For Co3O4 (Fd-3m), the biaxial strain in the (111) plane is varied until the mean nearest-neighbour distance lies within 0.0005 Å of 1.9074 Å. The mean nearest-neighbour distance at each setting is calculated with PBEsol in VASP 6.6.1. Runs are available only at 0, +0.8, +1.6 and +2.4 %.

The first run, at 0 %, gives 1.8967 Å.

The current value is too low, and stretching a crystal usually moves its atoms apart. This points to +0.8 % as the next setting. It gives 1.9017 Å.

The last two results, joined by a straight line, point to about +1.71 %. We run the nearest available setting, +1.6 %, and obtain 1.9044 Å.

A linear estimate from the last two runs puts the target near +2.49 %. The closest setting available is +2.4 %, and it yields 1.9071 Å.

The value falls inside the tolerance, and the search ends here.

The complete set of runs, in the order they were made, appears in the table below.

```
strain (%)  mean nearest-neighbour distance (Å)
0                                        1.8967
0.8                                      1.9017
1.6                                      1.9044
2.4                                      1.9071
```